Take Ag2PSe (R-3m). Which pressure gives it a lattice parameter a of 3.735 Å, to within 0.003 Å? We'll find out by running PBEsol in VASP. Runs are possible at 0, 2.5, 5 and 7.5 GPa. That's the full list.

First run: 0 GPa. Result: 3.787 Å. So far the value is too high. We know that pressure usually shortens the lattice parameters. So the next setting is 5 GPa. It gives 3.745 Å.

The value moved toward the target but stopped short. So we try 7.5 GPa, further along. It gives 3.728 Å. Look at 5 GPa and 7.5 GPa. They are next to each other, and 3.735 Å lies between their results. But neither is within the tolerance. 7.5 GPa is closer, with 3.728 Å. If we join the two results with a straight line, we reach 3.735 Å at roughly 6.5 GPa.